The aim is to find the strain along [0001] under uniaxial stress at which ScAlInN3 (P3m1) has a minimum direct gap of 1.866 eV, to within 0.010 eV. Calculations were carried out with HSE06 in VASP. The geometries were taken from an earlier relaxation performed with r2SCAN. Only the following settings can be computed: -2.4, -1.2, 0, +1.2 and +2.4 %.

Starting at -1.2 %, the calculation returns 2.032 eV.

Being above the target, the first value does not by itself indicate how to proceed, so +1.2 % is tried next and gives 1.934 eV.

A linear estimate from the last two results places the target near +2.9 %, so the next run is made at +2.4 %, yielding 1.865 eV.

The result is within the tolerance, so no further runs are needed. The search required three runs in total.

The table below lists each run described above, in the sequence in which it was performed.

| strain (%) | minimum direct gap (eV) |
|---|---|
| -1.2 | 2.032 |
| 1.2 | 1.934 |
| 2.4 | 1.865 |